**Which of the crystals that contain carbon has the wanted bulk modulus**

Among 8 crystals that contain carbon, find one with a bulk modulus of 245.88 GPa to within 3.00 GPa. Each candidate needs its own MACE-MPA-0 calculation in MACE.

Earlier calculations give the formation energy of each candidate. They are listed below.

| candidate | formation energy (eV/atom) |
|---|---|
| TaCrWC (P3m1) | 0.03 |
| HfMoCN (R3m) | -0.82 |
| GeC (wurtzite) | 0.38 |
| Nb2CrCN2 (P-3m1) | -0.68 |
| MnBC (P-6m2) | -0.02 |
| MgGeSeC (R3m) | 0.27 |
| HfTiWC (P-6m2) | -0.30 |
| Hf3MoC2N2 (P4mm) | -1.09 |

Among crystals that contain carbon, a higher formation energy mostly goes with a lower bulk modulus. We use this to choose the next candidate.

We begin with TaCrWC. It gives 206.98 GPa. The result is below the target. We move to HfTiWC, with a lower formation energy of -0.30 eV/atom. Its result is 180.61 GPa. HfTiWC does not follow the rule of thumb. Its result is further from the target. Other things besides the formation energy matter, so we press on. A lower formation energy should bring the value up. So we try Nb2CrCN2, at -0.68 eV/atom. The result is 245.44 GPa. The search ends here. This crystal is the one.